Target: a formation energy of -1.148 eV/atom (tolerance 0.060 eV/atom) among 12 crystals that contain molybdenum. I run r2SCAN in VASP 6.6.1 on one candidate after another. For each candidate the volume per atom is already known from earlier calculations, as follows.

| candidate | volume per atom (Å³) |
|---|---|
| TiMoN2 (P-3m1) | 9.83 |
| TiTa2MoC2 (P3m1) | 13.25 |
| HfNbW2Mo4 (P4/mmm) | 16.45 |
| NbMoN2 (P-3m1) | 10.52 |
| TaAl2W3Mo2 (C2) | 15.61 |
| MoTeO6 (P4mm) | 13.51 |
| NbAl6Mo (Cmmm) | 15.27 |
| TaW2Mo3C6 (P3m1) | 10.59 |
| PtIrRuMo3 (Amm2) | 14.87 |
| WMoO4 (Cmmm) | 11.04 |
| TaMo2 (Fmmm) | 16.39 |
| Mo2SiC (R-3m) | 12.91 |

My choice follows earlier results for crystals that contain molybdenum, in which a larger volume per atom mostly came with a higher formation energy.

For TaW2Mo3C6, the first candidate, the formation energy is -0.225 eV/atom.

The result is too high. Next is TiMoN2, with a volume per atom of 9.83 Å³, which is smaller. It gives -1.145 eV/atom.

This crystal meets the target of -1.148 eV/atom, and the search is over.